Search for the pressure that brings the volume per atom of SeC2S2N2 (Pnma) to 18.585 Å³, within 0.070 Å³. The values are calculated with rVV10 in the unnamed plane-wave code. Runs can be made only at 0, 0.5, 1 and 1.5 GPa. Settings in between cannot be run.

A first calculation at 0 GPa yields 19.142 Å³.

Because pressure lowers the volume per atom and the current value is too high, the next setting to try is 0.5 GPa. This yields 18.572 Å³. The result is close enough to the target 18.585 Å³. No further run is needed.